### Identifying a crystal with the required maximum zone-centre phonon frequency without LO shift among crystals of two elements

Among 14 crystals of two elements, which one has a maximum zone-centre phonon frequency without LO shift of 232.2 cm⁻¹, to within 10.0 cm⁻¹? Candidates are calculated one after the other with PET-OMAD-S in UPET. The volume per atom of each candidate is known from earlier calculations and is listed below.

```
candidate	structure	volume per atom (Å³)
LaHg2	P6/mmm	25.1
RuP4	P2_1/c	15.2
Ta2Si	I4/mcm	15.8
MoO3	ReO3 type	13.6
LuN	rock salt	12.7
Ta3Pt4	I4/mmm	16.2
CuS	P4_2/mmc	17.2
Li2S	antifluorite	15.0
SiSe2	I-42d	25.4
TiAu	P4/nmm	16.4
SrAl4	I4/mmm	21.7
NbN	I4_1md	10.7
TiIn	P4/mmm	18.4
In2Rh	antifluorite	20.8
```

In earlier results for crystals of two elements, those with a larger volume per atom have mostly shown a lower maximum zone-centre phonon frequency without LO shift. The search makes use of this relation when selecting candidates.

1. The first candidate is Li2S, whose maximum zone-centre phonon frequency without LO shift comes out as 379.0 cm⁻¹.
2. Being above the target, this result points to a crystal with a larger volume per atom. TiIn, whose volume per atom is 18.4 Å³, gives 229.4 cm⁻¹.

The value agrees with the target of 232.2 cm⁻¹ within the tolerance, so this crystal is the one being looked for.